## A search among crystals that contain platinum for a given Fermi velocity

The target is a Fermi velocity of 4.00 ×10⁵ m/s, within 0.30 ×10⁵ m/s, among 17 crystals that contain platinum. We evaluate the candidates singly with PBE in SIESTA 5.4.2.

Each candidate already has a calculated volume per atom, shown in the table.

```
candidate,volume per atom (Å³)
PtMoSi (half-Heusler),17.42
Al3Pt (P2/m),16.67
Pt2Ir (Immm),15.22
FeNiPt2 (P4/mmm),13.78
TiNiPt (Imm2),14.04
PtRuW2 (Pmm2),15.27
MnFeNiPt (Pmmm),13.24
In2Pt (antifluorite),22.94
FeNiPdPt (P2/m),13.69
MnNiPtRu (Pmmm),13.25
PtSi (wurtzite),19.60
Ni3Pt (Cu3Au type),12.21
CoPt2Rh (C2/m),14.35
Ni2Pt (CdI2 type),12.84
FeNi2Pt (Pmm2),12.56
LaCdCuPt (F-43m),21.23
PtBi2 (CdI2 type),28.04
```

Earlier work on crystals that contain platinum shows the Fermi velocity mostly rising together with the volume per atom, so candidates with a larger volume per atom are expected to have a higher Fermi velocity.

The first candidate is Ni2Pt, and its Fermi velocity comes out as 2.80 ×10⁵ m/s.

The value falls short, so we move to Pt2Ir, with a larger volume per atom of 15.22 Å³. It returns 3.52 ×10⁵ m/s.

A linear estimate from the last two results suggests a volume per atom of about 16.81 Å³. Among those left, Al3Pt is closest with 16.67 Å³. Its result is 6.31 ×10⁵ m/s.

From a linear estimate, the target lies at a volume per atom of about 15.47 Å³. Among the candidates left, PtRuW2 is closest with 15.27 Å³, giving 4.07 ×10⁵ m/s.

It is the crystal the search is after, so no further candidate is checked.